For Si3GeC2 (Cm), we look for the biaxial strain in the (001) plane that gives a strain normal to the plane of 0.82 %, to within 0.20 %. Each run is a SevenNet-l3i5 calculation in SevenNet. The choice is restricted to -1.5, -0.75, +0.75 and +1.5 %, since these are the only settings at which a run can be made.

The search opens with a run at +1.5 %, which gives -2.04 %. So far the value is too low. Physics gives a clear hint here: a crystal that is stretched in a plane usually gets thinner across it. Following that hint, we move to -0.75 % and obtain 0.75 %. We have our answer: -0.75 %, giving 0.75 %. It took two runs to get there.